**Share of Te replaced by Se required for a target formation energy of Li2YSbTe4 (P2/m)**

At which share of Te replaced by Se does the formation energy of Li2YSbTe4 (P2/m) reach -1.2312 eV/atom, within 0.0200 eV/atom? Calculations with r2SCAN in the unnamed code answer this. Settings other than 0, 25, 50, 75 and 100 % are not available.

The first run, at 100 %, gives -1.3322 eV/atom. The first run sat at one end of the settings and fell short of the target. Only one side is left to search, so 50 % comes next, with -1.1273 eV/atom. A straight line through the last two runs reaches the target at about 75 %. The nearest available setting, 75 %, gives -1.2339 eV/atom. The result is within the tolerance, so the search stops here, after three runs.